We look for the biaxial strain in the (100) plane that brings the maximum atomic spin moment of Co2RhRu (C2/m) to 1.48 μB (tolerance 0.01 μB), using PBE in VASP 6.6.1. Runs are possible only at -1, 0, +1 and +2 %.

Starting at 0 %, the calculation returns 1.38 μB.
The value is too low. To learn which way it moves, we run at -1 % as well and obtain 1.33 μB.
A linear estimate places the target at about +2.0 %. Since +2 % is the nearest available setting, the next run uses it and gives 1.48 μB.
This lies within the tolerance, so the search ends after three runs.